The task is to find out at which pressure the volume per atom of LaC2 (I4/mmm) equals 17.11 Å³, within 0.06 Å³, using calculations with SevenNet-0 in SevenNet. We can only run the calculations at the following settings: 0, 2, 4, 6 and 8 GPa. Values in between are not available.

The first run, at 8 GPa, gives 15.85 Å³. So far the value is too low. Here some physics helps: pressure lowers the volume per atom. Following that, we try 6 GPa and get 16.13 Å³.

A straight line through the last two runs reaches the target at about −1.0 GPa. The nearest setting available is 0 GPa, and it gives 17.12 Å³. We have hit the target of 17.11 Å³ closely enough, so no more runs are needed. In total the search took three runs.